## Search over pressure for the target minimum direct gap of MgGa2SiO6 (P-6m2)

This search looks for the pressure at which the minimum direct gap of MgGa2SiO6 (P-6m2) comes to 0.629 eV, within 0.010 eV, using PBE in SIESTA 5.4.2. The search is limited to the settings 0, 1.5, 3 and 4.5 GPa.

The search begins at 0 GPa, with a result of 0.484 eV. The opening run at the extreme setting falls short of the target. This leaves settings on one side only, and 3 GPa comes next, with a result of 0.635 eV. This value falls within the tolerance, and the search concludes.